### Candidates among crystals of space group P2_1/c that contain oxygen for a chosen density

Among 11 crystals of space group P2_1/c that contain oxygen, one with a density of 11.31 g/cm³ (tolerance 0.20 g/cm³) is sought. The density is calculated candidate by candidate using LDA in VASP. For each candidate, the mean atomic mass is known in advance:

```
candidate,mean atomic mass (u)
WAs2O7,45
Mn2P2O7,26
LaTaO4,64
SnAs2O7,38
HfTiO4,48
VOF,29
TiVO4,27
Ca2HfSnO6,47
TaNO,70
ZrO2,41
HfO2,70
```

In earlier results for crystals of space group P2_1/c that contain oxygen, those with a higher mean atomic mass have mostly had a higher density. This trend, which holds for crystals of space group P2_1/c that contain oxygen, is used to guide the choice.

Starting with SnAs2O7, the result is 4.94 g/cm³.

The result falls short of the target, so a crystal with a higher mean atomic mass is needed. TaNO, with 70 u, gives 11.20 g/cm³.

This crystal is therefore the one that was looked for, and no further candidates need checking.